Biaxial strain in the (0001) plane as a means to set the in-plane stress of SrCa2As2 (P-3m1)

The question is at which biaxial strain in the (0001) plane the in-plane stress of SrCa2As2 (P-3m1) reaches 0.92 GPa, within 0.20 GPa. Calculations with r2SCAN+D3(BJ)-ATM in the unnamed plane-wave code answer it. The available runs are limited to -2.4, -1.2, +1.2 and +2.4 %.

The search starts at -2.4 %. This gives -2.03 GPa. The next run uses +1.2 % and gives 0.87 GPa. This choice follows from the last result, which was too low, and from the fact that more stretching needs more tensile stress. This meets the target of 0.92 GPa within the tolerance. The search is complete.